The target is a density of 5.164 g/cm³ for Ge5Se3S2 (C2/m), with a tolerance of 0.008 g/cm³. The pressure is varied, and each setting is calculated with PBE in CP2K. Only the values 0, 0.5, 1 and 1.5 GPa can be sampled in the calculations.

We start at 0 GPa. The result is 5.061 g/cm³. The value so far is too low. We know that pressure raises the density. The next run therefore used 1 GPa. It gave 5.145 g/cm³.

The last change helped but fell short. At 1.5 GPa, further along, the result is 5.184 g/cm³. None of the available settings fits. The target of 5.164 g/cm³ lies between the results of the neighbouring settings 1 GPa and 1.5 GPa. Neither is close enough. The best is 1 GPa, which gives 5.145 g/cm³. By a straight line, the target would be reached at about 1.24 GPa.